Crystals of the WC type: a search by lattice parameter c

The candidates are 15 crystals of the WC type. The goal is a lattice parameter c of 4.86 Å, within 0.08 Å. We calculate the lattice parameter c of one candidate after another, with r2SCAN in VASP.

For every candidate, the mean atomic mass is already available:

| candidate | mean atomic mass (u) |
|---|---|
| TiO | 31.93 |
| SiC | 20.05 |
| ZrGa | 80.47 |
| TiTa | 114.41 |
| AlCu | 45.26 |
| ZrSe | 85.10 |
| CoPd | 82.68 |
| RuMo | 98.51 |
| MoC | 53.98 |
| NiPt | 126.89 |
| AgSn | 113.29 |
| TiC | 29.94 |
| TaN | 97.48 |
| AlAg | 67.43 |
| AgPt | 151.48 |

Among crystals of the WC type, earlier results link mean atomic mass and lattice parameter c. A higher mean atomic mass mostly means a larger lattice parameter c. We pick candidates on that basis.

1. CoPd is calculated first. Its lattice parameter c is 4.23 Å.
2. This is too low, so we need a higher mean atomic mass. AgSn has 113.29 u. Its result is 4.57 Å.
3. Linear estimate for the mean atomic mass: about 139.40 u. Nearest remaining candidate: AgPt, with 151.48 u. Result: 4.81 Å.

The result meets 4.86 Å. This is the crystal we sought, found after three runs.